**Screening of crystals of three elements for minimum direct gap**

Calculations with LAK in VASP are used to search 10 crystals of three elements for a minimum direct gap of 3.96 eV, within 0.10 eV. One candidate is calculated at a time. Structural relaxation was carried out in advance with PBEsol, not with the method used for the values reported here.

Each candidate is listed below together with its known mean atomic mass.

```
candidate,mean atomic mass (u)
Al3Sb2P (Imm2),59.24
Hf3Si3N8 (R3),52.27
MgZn3O4 (Pmm2),35.56
Ba3GaN3 (P6_3/m),74.82
K5ICl4 (R-3m),46.42
SiGeSn (C2/m),73.14
MgSiN2 (Pna2_1),20.10
Ga2InAs3 (I-4m2),79.84
Cd5HgS6 (P3m1),79.58
HgCdSe2 (P3m1),117.74
```

Earlier results for crystals of three elements show that those with a higher mean atomic mass mostly have a smaller minimum direct gap. This guides the choice of the next candidate. The initial candidate is Ga2InAs3, which gives 0.97 eV. With the result too low, a candidate with a lower mean atomic mass is selected, namely MgSiN2 at 20.10 u. It yields 5.59 eV. Drawing a straight line through the two most recent results gives a mean atomic mass of roughly 41.18 u. Among those left, K5ICl4 (46.42 u) is nearest and yields 3.98 eV. This crystal matches the target of 3.96 eV within the tolerance. The search ends after three runs.